Calculations with PBEsol in Quantum ESPRESSO 7.5 are used to establish the share of Ti replaced by Ta that gives TiB2 (P6/mmm) a Debye temperature of 638.28 K, to within 30.00 K. Calculations are available only at the settings 0, 33.3, 66.7 and 100 %.

The first run, at 0 %, gives 1231.66 K. At the outermost setting used in the first run, the value came out too high, which leaves only the settings on one side. Of these, 33.3 % is taken next and gives 952.83 K.

A straight line through the last two runs reaches the target at about 71 %. The nearest available setting, 66.7 %, gives 792.84 K. The last two runs, joined by a straight line, put the target at roughly 99 %. The run is made at 100 %, the nearest available setting, and gives 656.01 K. With this result inside the tolerance, the search is complete after four runs.